We search 12 crystals of space group R3c for a minimum direct gap of 5.56 eV, allowing a deviation of 0.10 eV. The calculations, one candidate at a time, use HSE06@PBE in GPAW. The crystal structures used here had been relaxed beforehand with r2SCAN.

For each candidate we already know the mean atomic mass, as listed below.

| candidate | mean atomic mass (u) |
|---|---|
| K3SbSe4 | 69.4 |
| MgZrO3 | 32.7 |
| NaNbO3 | 32.8 |
| NaBiO3 | 56.0 |
| Ag3PS3 | 64.4 |
| Ag3AsS3 | 70.7 |
| ZnSnO3 | 46.4 |
| AlInO3 | 38.0 |
| CsGeF3 | 52.5 |
| LiNbO3 | 29.6 |
| CsPbF3 | 79.4 |
| CsSnF3 | 61.7 |

We can guide the search with a trend seen in earlier results for crystals of space group R3c: where the mean atomic mass is higher, the minimum direct gap is mostly smaller.

The first candidate is K3SbSe4, and the calculation gives 2.42 eV.

Too low. A crystal with a lower mean atomic mass should bring us closer, so we try AlInO3 with 38.0 u, which gives 4.04 eV.

Because the value is below the target, we look for a lower mean atomic mass and take LiNbO3 (29.6 u). Its result is 5.59 eV.

That makes this crystal the one sought, and no further candidates need to be checked.